This section reports on a search for the biaxial strain in the (010) plane at which Cd7Te2Se2S3 (Imm2) attains a volume per atom of 29.895 Å³, with a tolerance of 0.030 Å³. All runs use PBE in VASP. Only the settings -1, -0.5, 0, +0.5 and +1 % are open to calculation in the present work.

The initial run was made at -1 % and produced 29.471 Å³. It is established that stretching a crystal usually gives it more volume. Given that the value so far is too low, the next setting to examine is -0.5 %, and its result is 29.630 Å³. On a straight-line estimate through the last two results, the target lies at about +0.33 %. The next run was therefore made at +0.5 %, the nearest possible setting, and gave 29.956 Å³. The target is bracketed by the runs at -0.5 % and +0.5 %. An intermediate setting, 0 %, gives 29.792 Å³. Between the neighbouring settings 0 % and +0.5 % the result passes the target of 29.895 Å³, yet neither setting lies within the tolerance. The nearest result is that of +0.5 %, namely 29.956 Å³. Interpolating linearly, the target would be reached at roughly +0.31 %.